How to pick, from crystals of space group R-3m, a crystal with a given elastic constant C11

The task is to pick out, from 12 crystals of space group R-3m, one that has an elastic constant C11 of 323.7 GPa within 9.0 GPa. We calculate the elastic constant C11 for a single candidate at a time with SevenNet-l3i5, run in SevenNet. Before we start, it helps to look at what earlier calculations tell us. The following table gives the mean nearest-neighbour distance for each candidate.

| candidate | mean nearest-neighbour distance (Å) |
|---|---|
| MgGeO2 | 2.2023 |
| Al4NiRu | 2.4526 |
| Ti4Cr2AlSn | 2.6506 |
| Mg3ZnSi4N8 | 1.9934 |
| Ge3Sn3N8 | 2.0067 |
| GeSb2S4 | 2.5380 |
| SrPbF4 | 2.5441 |
| Al4Co | 2.5783 |
| GeSnN2 | 2.2929 |
| LiAlTe2 | 2.8726 |
| FeCoNi2 | 2.4592 |
| Mn2ZnNi4Si | 2.4197 |

For crystals of space group R-3m, earlier results suggest that a larger mean nearest-neighbour distance usually goes together with a lower elastic constant C11. This gives us a useful hint about which candidate to try next.

A first calculation for GeSb2S4 gives 83.5 GPa. This is too low, so we next try a crystal with a smaller mean nearest-neighbour distance: Mg3ZnSi4N8, whose mean nearest-neighbour distance is 1.9934 Å. It gives 465.4 GPa. A linear estimate from the last two results gives a mean nearest-neighbour distance of about 2.1955 Å. The closest remaining candidate is MgGeO2, at 2.2023 Å. The result is 242.6 GPa. The result is too low. Following our rule, we turn to Ge3Sn3N8, which has a smaller mean nearest-neighbour distance of 2.0067 Å, and obtain 317.4 GPa. With this result we have found the crystal we were after, and no further calculations are needed. In total, the search for 323.7 GPa took four runs.